## Matching a target maximum zone-centre phonon frequency without LO shift among crystals of space group Pm-3m

The search looked for a maximum zone-centre phonon frequency without LO shift of 385 cm⁻¹, within 20 cm⁻¹, among 12 crystals of space group Pm-3m. Each candidate was calculated in turn in UPET 0.3.1 at the PET-OMat-S level.

Below, each candidate is listed with its mean nearest-neighbour distance, taken from earlier calculations.

```
candidate  mean nearest-neighbour distance (Å)
RhRu3N                                  2.1598
La3InN                                  2.7837
Ti3InN4                                 2.1905
Zn4TeSe3                                2.7480
La3AlB                                  2.8618
Ti4C3N                                  2.1565
LiNi3C                                  2.0249
Ru3GaC                                  2.1759
TiCo3C                                  2.0326
Ca3CS                                   2.6579
CdSn3O4                                 2.5189
Ca3BiAs                                 2.9940
```

Among crystals of space group Pm-3m, a larger mean nearest-neighbour distance had mostly gone with a lower maximum zone-centre phonon frequency without LO shift in earlier results. The choice was guided by this.

First, Ti3InN4 was taken, giving a maximum zone-centre phonon frequency without LO shift of 621 cm⁻¹. The result was too high, so a crystal with a larger mean nearest-neighbour distance was taken next: Ca3CS, whose mean nearest-neighbour distance is 2.6579 Å. It gave 385 cm⁻¹. With this result the crystal sought was found, and no further candidates were calculated.